The aim is to find the biaxial strain in the (001) plane at which the density of Cu (fcc) reaches 9.291 g/cm³, to within 0.008 g/cm³. This is answered with PBEsol calculations in Quantum ESPRESSO. The available runs are restricted to -1, 0, +1 and +2 %.

At 0 %, the starting point, the result is 9.373 g/cm³. It is known that stretching a crystal usually lowers its density. With the present value too high, the search therefore moves to +1 %, which returns 9.296 g/cm³. This is within tolerance of the target, so the search ends here.